Finding the pressure at which Al8Sb4AsP3 (R3m) reaches a target minimum direct gap

At which pressure does the minimum direct gap of Al8Sb4AsP3 (R3m) reach 1.12 eV, within 0.02 eV? This section answers the question with GLLB-SC calculations in GPAW. Structural relaxation preceded these calculations and was performed with PBEsol. Calculations are available only at 0, 1.5, 3 and 4.5 GPa.

Beginning at 3 GPa, the calculation returns 0.90 eV. A value below the target after one run leaves the direction open, so the next run is placed at 0 GPa. The result is 1.11 eV. This meets the target 1.12 eV within the tolerance, and no further run is needed.